We want to find, among 11 crystals that contain silicon, a crystal with a band gap of 4.8 eV, allowing 0.2 eV either way. The band gap is calculated for one candidate after another with BLYP in SIESTA.

Earlier calculations give the formation energy for every candidate, as shown in the following table.

| candidate | structure | formation energy (eV/atom) |
|---|---|---|
| NiSi | NiAs type | -0.25 |
| SrHfSi3O9 | P-6c2 | -3.12 |
| HfSi3PbO9 | P-6c2 | -2.79 |
| NiSi | P6_3/mmc | 0.02 |
| TiSiO4 | F-43m | -2.99 |
| Mg3ZnSi4N8 | P1 | -1.23 |
| ScTaPd2Si2 | R3m | -0.55 |
| NiSi | zinc blende | 0.18 |
| Si5C3 | P-43m | 0.15 |
| MgSiN2 | Pna2_1 | -1.34 |
| ZnSiN2 | Pna2_1 | -0.91 |

Earlier results tell us something helpful about crystals that contain silicon: those with a higher formation energy mostly have a smaller band gap. We let this guide the search.

The first candidate is NiSi (P6_3/mmc), and its band gap comes out as 0.0 eV. The result is below the target. Following the rule of thumb, we move to a lower formation energy and choose SrHfSi3O9 (-3.12 eV/atom), which gives 4.7 eV. This is within the tolerance of the target, so this crystal is the one we were looking for.